# The lattice thermal conductivity at 300 K of crystals that contain calcium and the search for a target value

Among 14 crystals that contain calcium, the aim was to find one with a lattice thermal conductivity at 300 K of 27.0 W/(m K), within 1.0 W/(m K). Each candidate was calculated separately with PBEsol in GPAW. From earlier calculations, the transverse speed of sound of every candidate was already known. These values are listed below.

| candidate | transverse speed of sound (km/s) |
|---|---|
| Ca3AsCl3 (Pm-3m) | 3.2 |
| CsCaF3 (cubic perovskite) | 2.6 |
| Ca2MgS3 (P-3m1) | 4.0 |
| CaMg2P2 (P-3m1) | 4.3 |
| Ca2PCl (R-3m) | 3.1 |
| Ca3PCl3 (Pm-3m) | 3.5 |
| Ca2MgTe3 (P-3m1) | 2.4 |
| CaMgS2 (P4/mmm) | 4.2 |
| CaS (rock salt) | 4.0 |
| CaO (rock salt) | 4.8 |
| CaCd2P2 (P-3m1) | 2.8 |
| CaTe (rock salt) | 2.4 |
| CaSe (rock salt) | 3.0 |
| CaHgF4 (P4/mmm) | 2.1 |

Among crystals that contain calcium, a higher transverse speed of sound had mostly come with a higher lattice thermal conductivity at 300 K in earlier results, so this trend was followed when picking candidates.

I started with Ca2MgTe3, which gave 3.9 W/(m K). Since the result was below the target, I moved to a higher transverse speed of sound and took CaO (4.8 km/s). This gave 26.7 W/(m K). This identified the crystal that had been sought, so no more candidates were checked.